Finding the shear strain between [110] and [001] that gives GaAlN2 (P-4m2) a target band gap

For GaAlN2 (P-4m2), I searched for the shear strain between [110] and [001] that brings the band gap to 3.42 eV ± 0.01 eV. All runs used r2SCAN+D3(BJ) in GPAW 26.7.0. I took the structures from an earlier relaxation at the PBEsol level. My runs are restricted to a fixed set of settings, namely 0, +1.5, +3 and +4.5 %.

I began with a run at +4.5 %, which gave 3.34 eV.

Because the first result was too low at the extreme setting, only one side of the range is left to search. I took +1.5 % next and obtained 3.47 eV.

A straight line through the last two runs reaches the target at about +2.7 %. The nearest available setting is +3 %, which gave 3.42 eV.

The result lies within the tolerance of the target, so no further runs are needed.

For reference, I collect every run from this section below, in the order they were carried out.

```json
[
  {"strain (%)": 4.5, "band gap (eV)": 3.34},
  {"strain (%)": 1.5, "band gap (eV)": 3.47},
  {"strain (%)": 3, "band gap (eV)": 3.42}
]
```